Ni2AsI (R3m): the pressure required for a given Fermi velocity

Calculations with r2SCAN+rVV10 in VASP were used to find the pressure at which Ni2AsI (R3m) has a Fermi velocity of 2.67 ×10⁵ m/s, within 0.01 ×10⁵ m/s. Only 0, 0.5, 1 and 1.5 GPa are available as settings for these runs.

The first run, at 0 GPa, gave 2.57 ×10⁵ m/s. Since the first run already used an extreme setting and its value came out too low, the search could only continue in one direction. The next run was made at 1 GPa, which gave 2.74 ×10⁵ m/s. The last two runs, joined by a straight line, reach the target at about 0.59 GPa. The run at 0.5 GPa, the nearest available setting, gave 2.66 ×10⁵ m/s. This agrees with the target of 2.67 ×10⁵ m/s within the tolerance. In total, three runs were made.